Among 10 crystals of three elements, one with a band gap of 2.658 eV is sought. The tolerance is 0.100 eV. Candidates are calculated one after the other with PBE in VASP. Earlier calculations supply the mean nearest-neighbour distance. The table gives it for every candidate.

| candidate | structure | mean nearest-neighbour distance (Å) |
|---|---|---|
| TiMnSb2 | P-3m1 | 2.750 |
| LaRu4Sb12 | Im-3 | 2.690 |
| Cd2TeSe | Cm | 2.739 |
| Cu3Ag3Sn2 | R3m | 2.758 |
| Sr3Se2S | P-6m2 | 3.100 |
| GaAuTe2 | Cmmm | 2.904 |
| Sc3InO6 | Cm | 2.060 |
| Ge2Sb2S5 | Cm | 2.487 |
| Hf6BiSb | P-6m2 | 3.090 |
| Sc4Al3N7 | C2/m | 2.119 |

Among crystals of three elements, a larger mean nearest-neighbour distance mostly goes with a smaller band gap. Earlier results show this. The choice of candidate follows from it.

First candidate: Hf6BiSb. The calculation gives 0.000 eV.

That is too low. The next candidate has a smaller mean nearest-neighbour distance. It is Sc4Al3N7, with a mean nearest-neighbour distance of 2.119 Å. It gives 0.636 eV.

The value falls short. A smaller mean nearest-neighbour distance should help. Sc3InO6 has 2.060 Å and gives 3.387 eV.

After three runs, the search stops. The wanted crystal should have a mean nearest-neighbour distance from 2.060 Å to 2.119 Å. That follows from the results and the rule used so far. No candidate left to try lies in this interval. The closest result is that of Sc3InO6, with 3.387 eV.